## How the biaxial strain in the (001) plane can be chosen to give ScCu2 (I4/mmm) a required minimum optical phonon frequency

Our question concerns ScCu2 (I4/mmm): for which biaxial strain in the (001) plane is its minimum optical phonon frequency equal to 161.04 cm⁻¹, within a tolerance of 1.00 cm⁻¹? We answer it by calculation, using GPAW with PBE. It should be kept in mind that runs are possible at -1.6, -0.8, 0, +0.8 and +1.6 % and at no other settings.

At 0 %, the calculated value is 150.66 cm⁻¹. Because the value is too low and one run gives no sense of direction, we make a second run, at +0.8 %. This gives 144.64 cm⁻¹.

A linear estimate from the last two runs places the target near -1.38 %. The closest setting we can use is -1.6 %, and there the result is 160.90 cm⁻¹. With this result the target is met within the tolerance. In total the search required three runs.

For reference, every run from the preceding steps is collected in the following table, in the order of execution.

```
strain (%)  min. optical phonon at Γ (cm⁻¹)
0                                    150.66
0.8                                  144.64
-1.6                                 160.90
```